For B3PN2 (I-4m2), the phonon-limited electron mobility at 300 K in the strained plane should come to 397.47 cm²/(V s), within 9.00 cm²/(V s), and the task is to find the biaxial strain in the (100) plane that does this. Calculations are made with PBEsol in Quantum ESPRESSO. For the mobility, the bands were fitted to HSE06 in VASP, and the electron–phonon couplings come from a GGA in Quantum ESPRESSO. The calculations can be set up at -2, -1, 0, +1 and +2 %, and at no other settings.

First run: at 0 %, the value is 514.05 cm²/(V s). That is too high. With one run it is not yet clear which way to go, so a second run is made at −1 %. It gives 558.96 cm²/(V s). From the last two runs, a linear estimate gives +2.6 %. The closest setting available is +2 %, and it gives 399.81 cm²/(V s). The result is within the tolerance, so no further runs are needed. The search took three runs in total.

Below is the full list of these runs, in the order in which they were run.

```
strain (%),phonon-limited electron mobility at 300 K in the strained plane (cm²/(V s))
0,514.05
-1,558.96
2,399.81
```